The search covers 12 crystals of space group I-42d, looking for a minimum direct gap of 1.92 eV give or take 0.30 eV. Each candidate is calculated in turn, with G0W0@PBE in VASP 6.6.1. The structures had been relaxed beforehand with PBEsol.

The mean atomic mass of each candidate is already known and is listed below.

```
candidate  mean atomic mass (u)
SnO2                         50
GeO2                         35
LiGaTe2                      83
LiBO2                        12
SiTe2                        94
LiPN2                        16
SiSe2                        62
CuPN2                        31
SiO2                         20
MgSiN2                       20
MgSiP2                       29
SiS2                         31
```

Among crystals of space group I-42d, a higher mean atomic mass has mostly gone with a smaller minimum direct gap in earlier results. The search uses this as a guide, within crystals of space group I-42d. Starting with SiO2, the result is 8.93 eV. Too high. The next candidate should have a higher mean atomic mass, so SiTe2 (94 u) is tried. It gives 1.91 eV. This crystal is the one sought. The search is complete after two runs.